The goal is to find, among 8 films with (11-20) faces, one with an ionisation energy of 5.12 eV to within 0.04 eV. We compute the ionisation energy candidate by candidate, using LDA in VASP 6.6.1. We can write down the band gap for each candidate, since earlier calculations already give it:

| candidate | crystal structure | film | band gap (eV) |
|---|---|---|---|
| La2AlGaO6(11-20) | R-3 | 5.4 Å | 3.28 |
| In4As3N(11-20) | R3m | 6.1 Å | 0.39 |
| CdPbTeSe(11-20) | R3m | 6.4 Å | 1.53 |
| NaSnP(11-20) | P6_3mc | 7.7 Å | 1.00 |
| Al3In2As3P2(11-20) | R3m | 8.1 Å | 1.10 |
| AlIn4As2P3(11-20) | R3m | 4.1 Å | 1.65 |
| ScZnAlO4(11-20) | R3m | 4.8 Å | 2.91 |
| AlGaInAs3(11-20) | – | 8 Å, As at the surface | 1.00 |

We can lean on earlier results here. For films with (11-20) faces, a larger band gap mostly comes with a higher ionisation energy.

We start with Al3In2As3P2(11-20), whose ionisation energy comes out as 5.48 eV. The result exceeds the target, and the search turns to a smaller band gap. The choice is In4As3N(11-20), at 0.39 eV, which yields 5.10 eV. Finally, In4As3N(11-20) comes out at 5.10 eV, close enough to 5.12 eV, and we stop after two runs.